Finding the biaxial strain in the (001) plane that gives ZrCu (CsCl type) a chosen in-plane stress

Which biaxial strain in the (001) plane gives ZrCu (CsCl type) an in-plane stress of 1.02 GPa, within 0.09 GPa? Runs with PBE in CP2K 2026.2 settle it. The available settings are -1.5, -0.75, +0.75 and +1.5 %, and no others can be run.

The first run, at -0.75 %, gives -0.31 GPa.

+0.75 % comes next, because more stretching needs more tensile stress and the value so far is too low. It gives 0.42 GPa.

A straight line through the last two runs reaches the target at about +1.98 %. The nearest available setting is +1.5 %, which gives 1.02 GPa.

Close enough to the target. Search finished after three runs.